We want to know at which pressure the volume per atom of Ti2SnPbO6 (P4/mmm) comes to 11.866 Å³, give or take 0.020 Å³. The calculations were done with r2SCAN in VASP. I should say that runs are possible at 0, 1.5, 3, 4.5 and 6 GPa and at nothing in between.

I started at 3 GPa, which gave 11.955 Å³.

The value so far is too high. Since pressure lowers the volume per atom, the next setting belongs on the side that corrects this, so I tried 6 GPa, which gives 11.787 Å³.

A linear estimate from the last two runs gives about 4.6 GPa. The next run was therefore at 4.5 GPa, the nearest available setting, with a result of 11.870 Å³.

That meets the target within the tolerance, so there was no need to go further. In all, the search used three runs.